The task is to determine the pressure that brings the mean nearest-neighbour distance of MgSe (rock salt) to 2.707 Å ± 0.003 Å, by calculations with MACE-MPA-0+D3(BJ) in MACE 0.3.16. Only the settings 0, 1.5, 3, 4.5 and 6 GPa can be computed.

A first calculation at 4.5 GPa yields 2.658 Å. The current result is too low, and pressure usually brings the atoms closer together. This points to 3 GPa as the next setting. The run there gives 2.674 Å. A straight line through the last two runs reaches the target at about −0.1 GPa. The nearest available setting is 0 GPa, which gives 2.709 Å. This is within the tolerance, and the search ends.